Which of the crystals that contain nitrogen meets a set formation energy

Which of 11 crystals that contain nitrogen has a formation energy of -0.6447 eV/atom, within 0.0500 eV/atom? We calculate the formation energy one candidate at a time with rev-vdW-DF2 in VASP 6.6.1. Below, each candidate is listed with its volume per atom from earlier calculations.

| candidate | structure | volume per atom (Å³) |
|---|---|---|
| Al2B2SbN3 | Pmm2 | 13.2 |
| AgBiNF | P3m1 | 18.7 |
| CoNiN2Cl2 | Amm2 | 13.9 |
| AlB4N5 | Cm | 9.2 |
| InBN2 | Pmmn | 11.3 |
| Y2GaBN4 | Pmm2 | 13.1 |
| Nb3Mo3CN5 | P4mm | 10.5 |
| AlInBN3 | Cmcm | 11.1 |
| AlInB2N4 | P-6m2 | 12.7 |
| InAlN2 | P3m1 | 12.3 |
| Ga3B3Sb2N4 | P-6m2 | 17.3 |

Among crystals that contain nitrogen, a larger volume per atom has mostly gone with a higher formation energy in earlier results, and the search uses this as a guide.

First up is Al2B2SbN3: -0.0167 eV/atom. Above target, so we choose a smaller volume per atom. AlInBN3 (11.1 Å³) gives -0.4281 eV/atom. A straight line through the last two results puts the target at a volume per atom of about 10.0 Å³. Of the candidates left, Nb3Mo3CN5 comes nearest with 10.5 Å³, and it gives -0.6744 eV/atom. This crystal is the one sought, so the search ends after three runs.